At which pressure does the density of NiSi (Pnma) reach 6.25 g/cm³, within 0.01 g/cm³? Calculations with r2SCAN in VASP answer this. We can run at 0, 2, 4, 6 and 8 GPa. No other settings are possible.

The search begins with a run at 2 GPa, which gives 6.12 g/cm³. So far the result is too low. Since pressure raises the density, the next run uses 6 GPa. The result is 6.25 g/cm³. This is close enough to the target of 6.25 g/cm³. The search is complete.